We searched 8 crystals of space group C2 for a mean nearest-neighbour distance of 2.068 Å (within 0.030 Å). The mean nearest-neighbour distance of each candidate was computed in turn with optB88-vdW in SIESTA.

Below, the candidates are listed together with their known mean atomic mass.

| candidate | mean atomic mass (u) |
|---|---|
| SnCO4 | 32 |
| SiSnPb2Cl12 | 62 |
| KInP2S7 | 40 |
| Mg3HgGe2Se8 | 75 |
| MgV2ZnF10 | 27 |
| Si2CO6 | 18 |
| Li2TaNbO6 | 38 |
| HfTiO4 | 48 |

Earlier results for crystals of space group C2 show that those with a higher mean atomic mass mostly have a larger mean nearest-neighbour distance, and we use this to guide the choice among them. The search starts with KInP2S7, which gives 2.237 Å. Being above the target, this calls for a candidate with a lower mean atomic mass. SnCO4, at 32 u, gives 1.676 Å. A straight line through the last two results puts the target at a mean atomic mass of about 38 u. Of the candidates left, Li2TaNbO6 comes nearest, with 38 u, and it gives 2.004 Å. Our results, together with the rule that guided the search, narrow the mean atomic mass of the wanted crystal to a window from 38 u to 40 u. No untried candidate lies in that window, so the search ends here after three runs. The closest result was 2.004 Å for Li2TaNbO6.